For AlGa2P3 (I-4m2), the pressure is sought at which the lattice parameter a equals 3.8818 Å to within 0.0060 Å. The runs were made in UPET 0.3.1 with PET-OMat-S. Calculations can be carried out only at the following settings: 0, 2, 4 and 8 GPa.

A first run was made at 4 GPa, giving 3.8360 Å.

The result so far is too low. Given that pressure usually shortens the lattice parameters, the appropriate next setting is 0 GPa, and the value obtained with it is 3.8961 Å.

Since the target falls between the values at 0 GPa and 4 GPa, a run at 2 GPa, between the two, was made and gave 3.8644 Å.

The search is concluded without a suitable setting being found. The target, 3.8818 Å, falls between the results for 0 GPa and 2 GPa, but both lie outside the tolerance. The best result is 3.8961 Å, obtained with 0 GPa, and the target would be reached at about 0.9 GPa by linear interpolation.

A summary of all runs is given below, arranged in the order of their execution.

| pressure (GPa) | a (Å) |
|---|---|
| 4 | 3.8360 |
| 0 | 3.8961 |
| 2 | 3.8644 |